# A target work function among films that contain tin

We search 10 films that contain tin for a work function of 3.743 eV, within 0.020 eV. Candidates are calculated one by one with PBEsol in GPAW.

The mean nearest-neighbour distance of every candidate is known from earlier calculations. The table lists them.

| candidate | crystal structure | film | mean nearest-neighbour distance (Å) |
|---|---|---|---|
| BaSn5(11-20) | – | 8 Å, Sn at the surface | 3.1592 |
| PtSn4(001) | Ccce | 9.6 Å | 2.6830 |
| SiSn2As3(110) | – | 12 Å, Si at the surface | 2.6565 |
| CuAu3Sn4(10-10) | P-3m1 | 7.4 Å | 2.6812 |
| CuPdSn2(010) | Pnnm | 14.1 Å | 2.6283 |
| VGeSn(010) | Fdd2 | 9.0 Å | 2.5928 |
| LiCdSn(11-20) | P6_3/mmc | 4.8 Å | 2.9164 |
| FeRu2Sn(110) | Heusler | 4.3 Å | 2.5139 |
| Hf3Be2Sn5(11-20) | – | 8 Å, Be at the surface | 2.7984 |
| PdSn(010) | Pnma | 5.9 Å | 2.6392 |

Earlier results for films that contain tin link the two properties: a larger mean nearest-neighbour distance usually means a smaller work function. We use this to choose.

LiCdSn(11-20) is tried first. Its work function is 4.086 eV. The result exceeds the target, so a larger mean nearest-neighbour distance is needed. BaSn5(11-20) has 3.1592 Å and gives 3.730 eV. BaSn5(11-20) gives 3.730 eV and so meets the target. That took two runs.